Locating a desired defect formation energy among bromine vacancies

Calculations with PET-OMat-S in UPET, performed for one candidate at a time, were used to find which of 13 bromine vacancies has a defect formation energy of 4.04 eV, within 0.07 eV.

The maximum shift of a host atom of each candidate, known from earlier calculations, is listed in the following table.

```
candidate  crystal structure                                                                 defect  max. shift of a host atom (Å)
CsKIBr                  Pmm2    Br vacancy, +1% biaxial strain in the (100) plane, cell of 31 atoms                          0.618
Cs2IBr                I4/mmm  Br vacancy, −0.8% biaxial strain in the (001) plane, cell of 31 atoms                          0.171
CdBr2                      –                                    Br vacancy, sheet, cell of 35 atoms                          0.343
K5Br2Cl3                C2/m                                           Br vacancy, cell of 29 atoms                          0.074
TaAsBr                     –                                    Br vacancy, sheet, cell of 35 atoms                          1.274
LiBr               rock salt                                           Br vacancy, cell of 53 atoms                          0.275
Hg2PBr                   R3m                                           Br vacancy, cell of 27 atoms                          0.641
TiPBr                      –                                    Br vacancy, sheet, cell of 35 atoms                          0.252
CsLiBr2               P4/nmm                             Br vacancy (6-fold site), cell of 31 atoms                          0.493
CsAlBr4                 Pnma                             Br vacancy (site 2 of 3), cell of 23 atoms                          0.928
Cs2BrCl               P4/mmm                                           Br vacancy, cell of 31 atoms                          0.204
K2BrCl                P4/mmm                                           Br vacancy, cell of 31 atoms                          0.367
RbBr               rock salt                                           Br vacancy, cell of 31 atoms                          0.139
```

Guided by earlier results for bromine vacancies, candidates were chosen on the basis that a larger maximum shift of a host atom mostly goes with a lower defect formation energy among them. Starting with the Br vacancy in CsLiBr2, we obtain a defect formation energy of 3.68 eV. With the value below the target, we turned to the Br vacancy in CdBr2, whose maximum shift of a host atom is smaller at 0.343 Å, giving 2.18 eV. This step, to the Br vacancy in CdBr2, went against the rule of thumb, indicating that the maximum shift of a host atom alone does not decide. The search was continued. Next, the Br vacancy in K5Br2Cl3 was chosen for its smaller maximum shift of a host atom of 0.074 Å, since the previous value was too low. It yields 4.03 eV. No other candidates were needed, because this crystal meets the target of 4.04 eV within the tolerance.